We want to find the pressure at which the lattice parameter a of InAgS2 (R-3m) reaches 3.7310 Å, within 0.0080 Å. To answer this, we run HSE06 calculations in the unnamed plane-wave code. The settings open to us are limited to 0, 4, 8 and 16 GPa, so only these can be considered.

The first run, at 0 GPa, gives 3.7804 Å.

The result is too high. Physics helps with the next choice here: pressure usually shortens the lattice parameters. Following this, we move to 4 GPa, which gives 3.7276 Å.

This value is close enough to the target, so the search is finished.

Between the runs, a value of exactly 3.7310 Å would be expected at roughly 3.74 GPa.